Pressure and the lattice parameter c of LaAl3Au (I4mm)

The task is to find the pressure at which LaAl3Au (I4mm) has a lattice parameter c of 10.7725 Å, to within 0.0080 Å. Calculations with MACE-MPA-0, run in MACE, are used for this. The setting can take only the values 0, 1.5, 3 and 6 GPa, and each run uses one of these.

Starting at 0 GPa, the calculation gives 10.8226 Å. The current value is too high, and pressure usually shortens the lattice parameters. Accordingly, 3 GPa is chosen next. It gives 10.7367 Å.

A straight line through the last two points puts the target near 1.7 GPa. We run at 1.5 GPa, the nearest available setting, and obtain 10.7777 Å. This is within the tolerance, so the search ends.